**Tuning the lattice parameter a of PbBr2 (single layer) through the share of Pb replaced by Cd**

We vary the share of Pb replaced by Cd for PbBr2 (single layer). The goal is a lattice parameter a of 4.12 Å, within 0.02 Å. The calculations use PET-OMAD-S in UPET 0.3.1. Only a fixed set of settings is available. These are 0, 33.3, 66.7 and 100 %.

We start at 100 %. The result is 3.97 Å.

The first run sits at one end of the available settings. Its value is too low. Settings on one side remain to be tried. Next comes 33.3 %, with a result of 4.26 Å.

By a straight line through the last two points, the target lies at about 65 %. We run at 66.7 %, the nearest setting. This gives 4.11 Å.

This value is close enough to the target. No further runs are needed.